The aim is to find the pressure at which Mg3Zn4CdO8 (Pm) attains a lattice parameter a of 5.143 Å (tolerance 0.009 Å). Calculations with PBE in VASP 6.6.1 are used to answer this. Calculations are available only at the following settings: 0, 3, 6 and 12 GPa.

Starting at 0 GPa, the value obtained is 5.317 Å. At this stage the result is too high. It is known that pressure usually shortens the lattice parameters. The search therefore moves to 3 GPa, where the value is 5.269 Å. On a linear estimate from the last two runs, about 10.9 GPa is required. The run at 12 GPa, closest to this, gives 5.143 Å. The target is thereby reached within the tolerance, which ends the search after a total of three runs.

All runs are summarised in the following table in chronological order.

```
pressure (GPa)	a (Å)
0	5.317
3	5.269
12	5.143
```